# Finding the biaxial strain in the (110) plane that gives SrTi2PbO6 (I-42m) a chosen minimum direct gap

This section looks for the biaxial strain in the (110) plane that gives SrTi2PbO6 (I-42m) a minimum direct gap of 1.864 eV, allowing a tolerance of 0.005 eV. The calculations were carried out with PBE in VASP. It should be said that runs could only be carried out at 0, +0.75, +1.5 and +2.25 %, and no intermediate settings were considered.

The search began with a run at +2.25 %, giving 1.837 eV. The first run used the setting at one end of the available range, and the value it gave was too low. This meant that only the settings on one side of it were left to try, so the next run used +1.5 %, which gave 1.864 eV. The result is within the tolerance of the target, so the search finished after two runs.